## Search over strain along [0001] under uniaxial stress for a target volume per atom of LiAlO2 (R-3m)

Calculations (PBEsol, SIESTA 5.4.2) are used to find at which strain along [0001] under uniaxial stress the volume per atom of LiAlO2 (R-3m) equals 7.798 Å³, to within 0.020 Å³. No settings other than -4.5, -3, -1.5 and 0 % can be run.

Starting at 0 %, a value of 8.108 Å³ is found. Result so far: too high. It is known that stretching a crystal usually gives it more volume. Accordingly, -1.5 % was run next and gave 8.002 Å³. The linear estimate is about -4.4 %. Nearest setting: -4.5 %. Result: 7.798 Å³. This is within the tolerance, and the search ends.